Here is how I found the thickness of a film with (0001) faces at which Na3Bi (P6_3/mmc) has a band gap of 0.477 eV, to within 0.007 eV. All runs were done with r2SCAN in VASP. I should add that I can only run the calculations at 4.8, 9.6, 14.4 and 19.2 Å and at nothing in between.

My starting point was 9.6 Å, and the result there was 0.555 eV.

It was too high, and without a second point I had no idea which way to go, so I ran 4.8 Å as well, giving 0.584 eV.

That step went the wrong way, so I tried 19.2 Å, on the other side, which gave 0.446 eV.

I then tried 14.4 Å, between 9.6 Å and 19.2 Å, since the target lies between the results at those two settings. The result was 0.473 eV.

Since this lies within the tolerance, the search was complete after four runs.